Here we search for the biaxial strain in the (001) plane that gives K3SiF7 (P4/mbm) a minimum direct gap of 6.07 eV, with a tolerance of 0.01 eV, by running LDA calculations in VASP. The structures used here were relaxed beforehand with r2SCAN, another method. Runs are available at -2.25, -1.5, -0.75 and 0 % and at no other settings.

We start at −1.5 % and get 6.12 eV.

The value is above the target, but a single run does not show the direction. A second run at −0.75 % gives 6.07 eV. That is within the tolerance, and no further runs are needed.